## Search for the biaxial strain in the (001) plane that gives Ti5CN4 (C2/m) the wanted volume per atom

Using VASP 6.6.1 with PBEsol, a series of runs for Ti5CN4 (C2/m) was made to locate the biaxial strain in the (001) plane that gives a volume per atom of 9.135 Å³ to within 0.020 Å³. Only the settings -3, -2, -1 and 0 % were accessible in the calculations.

Starting at 0 %, the calculation yields 9.419 Å³. It is known that stretching a crystal usually gives it more volume. With the current value too high, −2 % is chosen next and yields 9.143 Å³. This lies within the tolerance, so the search ends here.